# Selection of a crystal by Young's modulus from crystals that contain phosphorus

Which of 11 crystals that contain phosphorus comes to a Young's modulus of 258.1 GPa, within 8.0 GPa, was determined through successive PET-MAD-S 1.6+D3(BJ) calculations in UPET, one candidate per run.

The table below lists the candidates together with their formation energy, taken from earlier calculations.

```
candidate,structure,formation energy (eV/atom)
GaBP2,R3m,-0.26
Ga2In2SbAsP2,Pm,-0.33
AlGa4Sb3AsP,Cm,-0.30
Nb4As3P,C2,-0.90
Al2AsPSe4S4,P2,-0.56
Al3Ga3Sb3AsP2,P31m,-0.35
AsP5,Cm,0.04
TaNbP2,P1,-1.11
In3SbAsP,Pm,-0.28
AlGa4Sb3AsP,P1,-0.30
TaNb3P4,C2,-1.13
```

Among crystals that contain phosphorus, a higher formation energy has in earlier results mostly gone with a lower Young's modulus, which served as a guide in choosing the next candidate. The first candidate is Al2AsPSe4S4, whose Young's modulus comes out as 25.5 GPa. The value being too low, the search turns to TaNbP2, which has a lower formation energy (-1.11 eV/atom). Its calculated value is 257.2 GPa. Its result meets the target of 258.1 GPa within the tolerance, which identifies it as the crystal sought.